For In3BAs4 (Pm), we seek the strain along [010] under uniaxial stress that yields a volume per atom of 25.511 Å³ to within 0.030 Å³, by means of PET-OMat-S calculations in UPET. Runs are available exclusively at 0, +1.5, +3 and +4.5 %, and no intermediate settings were examined.

A first run is performed at +1.5 % and gives 25.334 Å³. The present value is too low. Because stretching a crystal usually gives it more volume, the appropriate next setting is +4.5 %, and this yields 25.698 Å³. A straight line through the last two runs reaches the target at approximately +3.0 %. The nearest available setting, +3 %, gives 25.519 Å³. Agreement with 25.511 Å³ is thus achieved within the tolerance, concluding the search after three runs.